Among 9 crystals that contain gallium, one with a volume per atom of 31.0 Å³, within 0.3 Å³, is sought. Candidates are calculated one at a time with PBE in VASP.

Each candidate comes with a known mean atomic mass:

| candidate | structure | mean atomic mass (u) |
|---|---|---|
| LaGaSe3 | Imma | 89.11 |
| Ga2In2SbAs2P | Pmm2 | 83.96 |
| Ga7As5N2 | R3m | 63.62 |
| ScAlGaBP4 | P1 | 34.55 |
| AlGa5InSb7 | R3m | 95.91 |
| Y3Ga10Fe | Pmmm | 72.84 |
| Ga2In2SbP3 | Pm | 72.97 |
| GaIn3P4 | R3m | 67.26 |
| ZnAl2Ga2CdO8 | C2/m | 35.66 |

Within crystals that contain gallium, mean atomic mass and volume per atom mostly rise together in earlier results, with a higher mean atomic mass giving a larger volume per atom. This guides which candidate comes next. The first candidate is Ga2In2SbP3, and its volume per atom comes out as 25.7 Å³. That is too low, so a crystal with a higher mean atomic mass comes next: LaGaSe3, with 89.11 u. It gives 25.8 Å³. That lies below the target. Choosing a higher mean atomic mass leads to AlGa5InSb7, at 95.91 u, which gives 30.9 Å³. This crystal meets the target within the tolerance, which ends the search.